## Search among films with (101) faces for a set ionisation energy

Task: find which of 16 films with (101) faces has an ionisation energy of 4.88 eV, within 0.10 eV. The ionisation energy is calculated for one candidate at a time, with r2SCAN in VASP 6.6.1. Band gap for each candidate, known from earlier calculations:

```
candidate     crystal structure             film  band gap (eV)
CaWO4(101)               I4_1/a            4.7 Å           5.44
Hf2N2O(101)              I4/mmm           11.2 Å           2.76
RbInTe2(101)             I4/mcm            8.5 Å           1.74
ZnGa2S4(101)              I-42m            9.3 Å           2.54
GeO2(101)                rutile            7.3 Å           2.83
ZrGeO4(101)              I4_1/a            4.4 Å           3.79
Cu2HgI4(101)              I-42m           16.2 Å           1.11
Bi2SeO2(101)             I4/mmm            3.7 Å           1.93
SiO2(101)              P4_12_12           12.3 Å           6.37
SnO2(101)                rutile            8.0 Å           1.22
Na4SeS(101)              P4/mmm            3.8 Å           2.73
NaMgSb(101)              P4/nmm           11.8 Å           0.92
NaReO4(101)              I4_1/a            9.8 Å           4.09
Bi2TeO2(101)             I4/mmm           11.4 Å           0.86
ZrO2(101)              P4_2/nmc            8.8 Å           4.18
SiGe2(101)             I4_1/amd  3.9 Å, H-capped           2.27
```

For films with (101) faces, earlier results show a trend: those with a larger band gap mostly have a higher ionisation energy. The search uses this.

First candidate: ZrO2(101). Its ionisation energy is 7.06 eV. Above target. Next candidate: RbInTe2(101), whose band gap is smaller at 1.74 eV. Result: 4.85 eV. The target was 4.88 eV. This crystal meets it, so the search stops.